### Protocol: the biaxial strain in the (001) plane needed for a target volume per atom of SrTiO3 (cubic perovskite)

Aim: the biaxial strain in the (001) plane that brings the volume per atom of SrTiO3 (cubic perovskite) to 12.034 Å³, within 0.040 Å³. Method: PBEsol in the unnamed plane-wave code. My calculations are restricted to the settings 0, +1.5, +3 and +4.5 %, so I cannot evaluate any value in between.

I begin with a run at 0 % and obtain 11.783 Å³. So far the value is too low. It is known that stretching a crystal usually gives it more volume. I therefore choose +1.5 % as the next setting and obtain 12.036 Å³. The result lies within the tolerance. I end the search after two runs.